Which of these 8 crystals of space group P-4m2 has a volume per atom of 20.19 Å³, to within 0.40 Å³? We find out by calculating candidates one after another with SCAN in VASP. For reference, the known values of mean atomic mass are:

| candidate | mean atomic mass (u) |
|---|---|
| Y2AlInN4 | 46.96 |
| B2AsN | 27.64 |
| Al2AsN | 35.72 |
| Ga3InN4 | 47.50 |
| In2AsN | 79.64 |
| Ga2AsN | 57.09 |
| In2SbAs | 106.58 |
| Zr2AlSb3 | 95.79 |

Earlier work on crystals of space group P-4m2 gives a useful rule of thumb: higher mean atomic mass, mostly larger volume per atom. That is what steers the next pick.

We start with Ga3InN4. Its volume per atom is 12.33 Å³.

The result is below target, so a higher mean atomic mass is called for. In2AsN has 79.64 u and comes out at 21.19 Å³.

Since the value is too high, we try Ga2AsN, which has a lower mean atomic mass of 57.09 u. Result: 16.45 Å³.

Closing note on this search. The results so far, read together with the guiding rule, put the mean atomic mass of the wanted crystal between 57.09 u and 79.64 u. Among the candidates not yet tried, none has a mean atomic mass in that range. Nearest so far: 21.19 Å³, for In2AsN.